### A crystal with the wanted Debye temperature, picked from crystals that contain barium

Which of these 11 crystals that contain barium has a Debye temperature of 519.5 K, give or take 10.0 K? We work through them one by one with PET-OMat-S runs in UPET 0.3.1.

Known mean atomic mass values for the candidates:

<table>
<tr><th>candidate</th><th>structure</th><th>mean atomic mass (u)</th></tr>
<tr><td>BaTiO3</td><td>cubic perovskite</td><td>46.64</td></tr>
<tr><td>BaHg</td><td>CsCl type</td><td>168.96</td></tr>
<tr><td>Ba2LaNbO6</td><td>Fm-3m</td><td>60.25</td></tr>
<tr><td>BaMg2PbSb</td><td>Pmm2</td><td>102.98</td></tr>
<tr><td>Ba2Sr2TeSe3</td><td>P4mm</td><td>101.80</td></tr>
<tr><td>BaCaMn2O6</td><td>P4/mmm</td><td>38.33</td></tr>
<tr><td>Ba4Y2ScAlSe10</td><td>Cm</td><td>88.27</td></tr>
<tr><td>BaSi2</td><td>P4_332</td><td>64.50</td></tr>
<tr><td>BaNi3O4</td><td>Cmmm</td><td>47.18</td></tr>
<tr><td>Ba2TiSnO6</td><td>Fm-3m</td><td>53.72</td></tr>
<tr><td>Ba2SrCaLi4Bi4</td><td>C2/m</td><td>105.50</td></tr>
</table>

Earlier results for crystals that contain barium show that those with a higher mean atomic mass mostly have a lower Debye temperature, which helps pick the next candidate. Run 1 is BaSi2, and the Debye temperature comes out as 264.6 K. That falls short. Trying a lower mean atomic mass with BaCaMn2O6 (38.33 u) gives 515.9 K. So this crystal is the one the search was after. Done after two runs.